Locating the thickness of a film with (0001) faces that yields the required electron affinity in In2O3 (R-3c)

Runs with PBE in Quantum ESPRESSO are used to determine the thickness of a film with (0001) faces at which In2O3 (R-3c) has an electron affinity of 4.430 eV, within 0.030 eV. Calculations are available only at 4.9, 7.4, 9.8 and 12.3 Å.

The initial calculation, at 7.4 Å, returns 5.009 eV. The value is above the target. One run alone does not indicate the direction, so a second is made at 12.3 Å, giving 5.020 eV. The change was in the wrong direction. At 4.9 Å, on the opposite side, the result is 4.421 eV. This meets the target within the tolerance, so the search is complete after three runs.